**Searching crystals that contain molybdenum for a given formation energy**

The question is which of 11 crystals that contain molybdenum has a formation energy of -0.78 eV/atom, within 0.02 eV/atom. I calculated the formation energy one candidate at a time with PBE+D3(BJ) in the unnamed code.

For each candidate, the volume per atom is known from earlier calculations and is shown below.

```
candidate           volume per atom (Å³)
Mo4TeSe4S3 (Cm)                     19.4
ReMo3Se2S6 (P-6m2)                  17.9
Cr2MoS6 (C2/m)                      16.1
V2Mo2O11 (R-3m)                     14.1
W2Mo2Te7Se (Pm)                     24.1
NbMoSe3S (P3m1)                     19.8
W2Mo2TeSe7 (P3m1)                   20.3
TiPdMoS6 (Cm)                       17.5
WMoS4 (P-3m1)                       17.4
W4MoSn3S16 (P-6m2)                  19.2
NbMoSe2S2 (Cm)                      18.8
```

I chose the next candidate using a trend from earlier results: for crystals that contain molybdenum, a larger volume per atom mostly means a higher formation energy.

The first candidate is W2Mo2TeSe7, and its formation energy comes out as -0.56 eV/atom.

Since the value is too high, the next choice is W4MoSn3S16, whose volume per atom is smaller at 19.2 Å³. The result is -0.55 eV/atom.

That result for W4MoSn3S16 goes against the trend, so the volume per atom alone doesn't decide it. I continued from this point. With the value too high, the next candidate is ReMo3Se2S6, with a smaller volume per atom (17.9 Å³). It yields -0.77 eV/atom.

That matches -0.78 eV/atom, so this is the crystal I was after, found in three runs.